Tuning the volume per atom of Zn3CdSe2S2 (P3m1) by strain along [1-100] under uniaxial stress

At which strain along [1-100] under uniaxial stress does the volume per atom of Zn3CdSe2S2 (P3m1) reach 23.466 Å³, within 0.020 Å³? PBE calculations in VASP are used to find out. No settings other than -2.4, -1.2, 0, +1.2 and +2.4 % can be run.

A first calculation at +2.4 % returns 23.514 Å³. The search moves to +1.2 %, because the value is too high and stretching a crystal usually gives it more volume. The result there is 23.396 Å³. No available setting reaches the target of 23.466 Å³ within the tolerance. The target lies between the results at the neighbouring settings +1.2 % and +2.4 %, but neither is close enough. The closest is +2.4 %, with 23.514 Å³. A straight line between the two results reaches 23.466 Å³ at about +1.9 %.